Adjustment of strain along [0001] under uniaxial stress to reach a specified volume per atom for Si3Ge (P3m1)

A target volume per atom of 20.74 Å³ for Si3Ge (P3m1), within 0.01 Å³, is approached by varying the strain along [0001] under uniaxial stress, with each run computed using r2SCAN in GPAW. No settings other than -1.5, -1, -0.5 and 0 % were available for the calculations.

An initial run at 0 % yields 20.82 Å³. Because stretching a crystal usually gives it more volume and the current value was too high, -0.5 % was chosen for the next run, giving 20.74 Å³. The result falls within the tolerance, and the search was terminated at this point.